The task: find one of 14 crystals of space group I-42d whose Debye temperature is 775.15 K, within 20.00 K. We calculate candidates one by one with PET-OMAD-S in UPET 0.3.1. Each candidate comes with a known mean atomic mass, listed below.

| candidate | mean atomic mass (u) |
|---|---|
| NaInS2 | 50 |
| Y2CdS4 | 60 |
| AlAgSe2 | 73 |
| Cd2TeSe | 108 |
| LiPN2 | 16 |
| BeSnAs2 | 69 |
| NaGaS2 | 39 |
| ZnSnP2 | 62 |
| CuInS2 | 61 |
| GaAgTe2 | 108 |
| In2AsP | 84 |
| LiTlSe2 | 92 |
| NaPN2 | 20 |
| NaAlS2 | 29 |

We draw on earlier results for crystals of space group I-42d. In these, a higher mean atomic mass mostly means a lower Debye temperature. That steers the choice.

We start with ZnSnP2. The result is 330.10 K. The value falls short. We choose LiPN2, whose mean atomic mass of 16 u is lower. The calculation yields 906.76 K. A straight line through the last two results puts the target at a mean atomic mass of about 26 u. NaAlS2 comes nearest among those left, with 29 u. It gives 303.16 K. The linear estimate gives a mean atomic mass of about 19 u. Of the crystals left, NaPN2 lies nearest, at 20 u. We get 785.52 K. This crystal meets the target. No further calculation is needed.